For Al5GaAs3P3 (P3m1), the biaxial strain in the (0001) plane is sought at which the in-plane stress comes to -1.53 GPa (within 0.30 GPa). Calculations with PET-OMat-S in UPET 0.3.1 were used for this. It should be kept in mind that calculations are possible at -2, -1, +1 and +2 % and at no other settings.

Starting at +1 %, the result is 1.59 GPa.
The value so far is too high. Since more stretching needs more tensile stress, the next run uses -2 %, which gives -3.53 GPa.
A linear estimate from the last two runs puts the target at about -0.8 %. The closest setting available, -1 %, was used and gives -1.70 GPa.
The run at -1 % gives -1.70 GPa, which is within the tolerance. The search is therefore complete after three runs.

The table below lists every run mentioned above, in the sequence in which the runs were made.

| strain (%) | in-plane stress (GPa) |
|---|---|
| 1 | 1.59 |
| -2 | -3.53 |
| -1 | -1.70 |